Which of 14 crystals of space group P-3m1 that contain oxygen reaches a shear modulus of 97 GPa, to within 3 GPa? Candidates are calculated in turn with PBEsol in VASP.

Values of the formation energy, known from earlier calculations, are given for each candidate in the table below.

\begin{tabular}{lr}
\hline
candidate & formation energy (eV/atom) \\
\hline
GaInAg2O4 & -1.1734 \\
ScInAg2O4 & -1.7245 \\
Th2ZrO6 & -3.7974 \\
BaMgAg2P2O8 & -2.1740 \\
MgZnCdO3 & -1.7252 \\
Ba3ZrSn2O9 & -2.6942 \\
ScGa2InO6 & -2.3139 \\
GaAu2BiO4 & -0.8356 \\
K2BaMgP2O8 & -2.6809 \\
GaCu2BiO4 & -0.9788 \\
Gd2O3 & -3.5578 \\
Ce2SnO6 & -2.8384 \\
Rb2BaMgP2O8 & -2.6197 \\
GaAg2BiO4 & -0.9036 \\
\hline
\end{tabular}

Earlier results for crystals of space group P-3m1 that contain oxygen show that those with a higher formation energy mostly have a lower shear modulus, and this guides the choice of candidates.

For Rb2BaMgP2O8, the first candidate, the result is 40 GPa. With the result below the target, the search moves to a lower formation energy and takes Th2ZrO6 (-3.7974 eV/atom), which gives 96 GPa. This is the crystal sought, and the search ends.